## Finding the biaxial strain in the (001) plane at which TaNb7C8 (P2/m) reaches a given volume per atom

A value of the biaxial strain in the (001) plane is looked for at which the volume per atom of TaNb7C8 (P2/m) lies within 0.020 Å³ of 11.527 Å³. The calculations are done in UPET with PET-OMat-S. Calculations can be run only at the following settings: -1, 0, +1 and +2 %.

The search is started at 0 %, where 11.404 Å³ is obtained.
The result obtained so far is too low. This can be corrected by using the fact that stretching a crystal usually gives it more volume. On that basis +1 % is chosen, giving 11.529 Å³.
The difference from the target, 11.527 Å³, is now within the tolerance, so the search can be ended.
If the runs are interpolated, exactly 11.527 Å³ would be reached at about +0.98 %.